**Finding the biaxial strain in the (001) plane at which FeCo (CsCl type) reaches a target volume per atom**

Using SevenNet with SevenNet-l3i5, we search for the biaxial strain in the (001) plane that gives FeCo (CsCl type) a volume per atom of 11.515 Å³, accepting any result within 0.007 Å³ of this value. Only the settings -2, -1, 0, +1 and +2 % are admissible in the runs, which means that the search proceeds over these values alone.

A first calculation at 0 % gives a value of 11.475 Å³.

As the current result is too low and stretching a crystal usually gives it more volume, the search continues on the side this indicates, with +1 %. That run gives 11.492 Å³.

The linear estimate from the last two runs places the target at roughly +2.4 %, so the next run is made at +2 %, the nearest setting available. It gives 11.513 Å³.

The result therefore agrees with the target of 11.515 Å³ within the tolerance, and no further runs are needed.